Screening of germanium vacancies for a chosen defect formation energy

Among 9 germanium vacancies, we search for one with a defect formation energy of 1.373 eV within 0.070 eV. Candidates are computed one by one using SevenNet-0 in SevenNet. For each candidate, the maximum shift of a host atom from earlier calculations is shown below.

| candidate | crystal structure | defect | max. shift of a host atom (Å) |
|---|---|---|---|
| Ge | I4_1/amd | Ge vacancy, +1% biaxial strain in the (001) plane, cell of 31 atoms | 0.341 |
| Si9Ge5 | C2 | Ge vacancy (site 2 of 3), cell of 27 atoms | 0.332 |
| Si3Ge4 | R3m | Ge vacancy (site 6 of 8), cell of 41 atoms | 0.323 |
| Si13Ge3 | Cm | Ge vacancy (site 1 of 3), cell of 31 atoms | 0.326 |
| GeSn | P-3m1 | Ge vacancy (next to 1 Ge and 3 Sn), cell of 31 atoms | 0.442 |
| Si3Ge2 | C2/m | Ge vacancy (next to 1 Ge and 3 Si), cell of 29 atoms | 0.285 |
| SiGeO4 | Cmmm | Ge vacancy, +1.6% biaxial strain in the (001) plane, cell of 23 atoms | 0.158 |
| ZnGeAsN | P3m1 | Ge vacancy, cell of 35 atoms | 0.634 |
| Si4Ge7Sn | P3m1 | Ge vacancy (site 2 of 7), cell of 35 atoms | 0.446 |

Guided by earlier results for germanium vacancies, in which a larger maximum shift of a host atom mostly accompanies a lower defect formation energy, the search picks candidates accordingly. For the Ge vacancy in Si3Ge2, the first candidate, the calculated defect formation energy is 2.282 eV. Next is the Ge vacancy in Si3Ge4, whose maximum shift of a host atom of 0.323 Å is larger. Its result is 1.353 eV. This identifies the crystal sought, which concludes the search.